The biaxial strain in the (001) plane at which the minimum direct gap of ZnTl2GeSe4 (I-42m) reaches 0.73 eV, within 0.01 eV, was determined from HSE06@PBE calculations performed with GPAW. The structures used here were obtained from a preceding relaxation with PBEsol. No runs are possible at settings other than -2, -1, 0, +1 and +2 %.

The search was started at 0 %, where 0.75 eV was found.

The value was too high. To establish the direction of the change, a further run was carried out at −1 %, which gave 0.69 eV.

Although the target of 0.73 eV is bracketed by the results for the neighbouring settings −1 % and 0 %, both deviate from it by more than the tolerance. The best agreement is found for 0 %, with 0.75 eV. By linear interpolation, the target would be reached at roughly −0.3 %.